Which biaxial strain in the (001) plane gives Ti2Ag (I4/mmm) a density of states near the Fermi level of 0.65 states/eV per atom within 0.02 states/eV per atom? Calculations with PBEsol in GPAW answer this. The accessible settings are limited to -1.5, 0, +1.5 and +3 %.

Starting from 0 % gives 0.69 states/eV per atom. With the value too high and only one point so far, the next calculation is placed at +3 %, which yields 0.51 states/eV per atom.

The target lies between the results at 0 % and +3 %, so the next run is at +1.5 %, between them. It gives 0.59 states/eV per atom. No available setting reaches the target of 0.65 states/eV per atom within the tolerance. The target lies between the results at the neighbouring settings 0 % and +1.5 %, but neither is close enough. The closest is 0 %, with 0.69 states/eV per atom. A straight line between the two results reaches 0.65 states/eV per atom at about +0.6 %.